### Search for a target density among crystals that contain oxygen

We sought the crystal among 11 crystals that contain oxygen whose density is 3.1 g/cm³, within 0.2 g/cm³. The density was calculated for one candidate at a time with PBE+D3 in CP2K.

Each candidate is listed below with its known mean atomic mass.

```json
[
  {"candidate": "Ca3PbO", "structure": "Pm-3m", "mean atomic mass (u)": 68.7},
  {"candidate": "SiGeO4", "structure": "Pmmm", "mean atomic mass (u)": 27.5},
  {"candidate": "AlGaCu2O4", "structure": "P2/m", "mean atomic mass (u)": 36.0},
  {"candidate": "Bi4S3O3", "structure": "C2", "mean atomic mass (u)": 98.0},
  {"candidate": "SiGeO4", "structure": "Pc", "mean atomic mass (u)": 27.5},
  {"candidate": "BiSbO4", "structure": "Cmmm", "mean atomic mass (u)": 65.8},
  {"candidate": "SrBiSbO6", "structure": "P312", "mean atomic mass (u)": 57.2},
  {"candidate": "Sr2Li2Mg2O5", "structure": "P-3m1", "mean atomic mass (u)": 28.9},
  {"candidate": "GaPO4", "structure": "I-4", "mean atomic mass (u)": 27.4},
  {"candidate": "BaGeSO2", "structure": "P4/mmm", "mean atomic mass (u)": 54.8},
  {"candidate": "Cu2O", "structure": "Pn-3m", "mean atomic mass (u)": 47.7}
]
```

Among crystals that contain oxygen, a higher mean atomic mass mostly goes with a higher density, according to earlier results. We use this to guide the search.

1. BiSbO4 was calculated first and gave a density of 7.3 g/cm³.
2. The value was too high. The next candidate, SiGeO4 (Pmmm), has a lower mean atomic mass of 27.5 u, and it gave 5.1 g/cm³.
3. The last result exceeded the target. We therefore moved to a lower mean atomic mass and calculated GaPO4 (27.4 u), obtaining 3.1 g/cm³.

It is therefore the crystal that was looked for. The search required three runs.